The goal is a shear modulus of 25.74 GPa for BaS (rock salt), with a tolerance of 0.40 GPa, and the setting we vary is the share of Ba replaced by Sr. Each run is a PET-OMAD-S calculation in UPET 0.3.1. We can only run the calculation at a fixed set of settings, namely 0, 25, 75 and 100 %.

At 75 %, the first calculation comes out at 29.65 GPa.

We're above the target, and from one run we can't see which way to go. The next run, at 0 %, gives 23.84 GPa.

If we draw a straight line through the last two runs, it reaches the target at about 25 %. The nearest setting we can use is 25 %, and that gives 25.74 GPa.

That meets the target of 25.74 GPa within the tolerance. The search took three runs in total.